Matching a wanted density of states near the Fermi level within films that contain molybdenum

Which of 12 films that contain molybdenum has a density of states near the Fermi level of 0.429 states/eV per atom, within 0.030 states/eV per atom? We calculate the density of states near the Fermi level one candidate at a time with PBEsol in GPAW 26.7.0. For each candidate, the mean nearest-neighbour distance has already been calculated, and these values are collected in the following table.

```
candidate	crystal structure	film	mean nearest-neighbour distance (Å)
Mo6C5(110)	C2/m	13.2 Å	2.041
MnMo(010)	Cmmm	4.2 Å	2.457
VMo2Si5Ge(010)	Cm	6.8 Å	2.541
HfMo2Si6(001)	C222	6.5 Å	2.528
MoAsP(010)	Cmc2_1	22.9 Å	2.363
NbW2Mo4(0001)	–	13 Å, Nb at the surface	2.633
W3Mo2(001)	C2/m	5.0 Å	2.582
MoP2(100)	C2/m	7.4 Å	2.401
In2WMoAs2(010)	C2/m	8.3 Å	2.612
Zr3MoC4(010)	C2/m	6.5 Å	2.109
MoSiGe(110)	C2/m	12.0 Å	2.562
WMoSi4(010)	Cmmm	15.6 Å	2.561
```

Among films that contain molybdenum, a larger mean nearest-neighbour distance has mostly gone with a higher density of states near the Fermi level in earlier results, which helped direct the search.

Starting with MoAsP(010), the calculated density of states near the Fermi level is 0.271 states/eV per atom.

Since the result lies below the target, we turn to a crystal with a larger mean nearest-neighbour distance, namely MnMo(010) (2.457 Å), which yields 1.422 states/eV per atom.

A straight line through the last two results puts the target at a mean nearest-neighbour distance of about 2.376 Å. Of the remaining candidates, MoP2(100) comes closest (2.401 Å), and it gives 0.446 states/eV per atom.

Its value matches the target of 0.429 states/eV per atom within the tolerance, so this crystal is the one the search was looking for.